The question is which of 13 crystals of space group R3m that contain selenium has a minimum direct gap of 1.698 eV, within 0.080 eV. The minimum direct gap is calculated with LDA in SIESTA 5.4.2, one candidate at a time. The following table gives the formation energy of the candidates. These values come from earlier calculations.

\begin{tabular}{lr}
\hline
candidate & formation energy (eV/atom) \\
\hline
Zn5Se2S3 & -0.746 \\
ZnCd3Te3Se & -0.319 \\
Sn4SeS7 & -0.533 \\
CdPbSe2 & -0.329 \\
MoSeS & -0.917 \\
Ga4TeSe2S & -0.514 \\
Mg5Se2S3 & -1.419 \\
ZnPbSeS & -0.465 \\
MgSiSeC & 0.195 \\
InSbSe3 & -0.424 \\
Mg2TeSe & -1.028 \\
GaSe & -0.567 \\
Al2SeS & -0.889 \\
\hline
\end{tabular}

Among crystals of space group R3m that contain selenium, a higher formation energy mostly goes with a smaller minimum direct gap. Earlier results show this. The search uses it as a guide.

The search starts with ZnPbSeS. The calculated minimum direct gap is 1.516 eV. The last result is too low. A crystal with a lower formation energy is next. This is GaSe, with a formation energy of -0.567 eV/atom. It gives 0.709 eV. Against expectation, GaSe moved the result away from the target. The formation energy does not explain everything. Since the value is too low, Mg2TeSe follows. Its formation energy of -1.028 eV/atom is lower. The calculation gives 1.727 eV. Its value meets the target of 1.698 eV within the tolerance. The search stops with this crystal.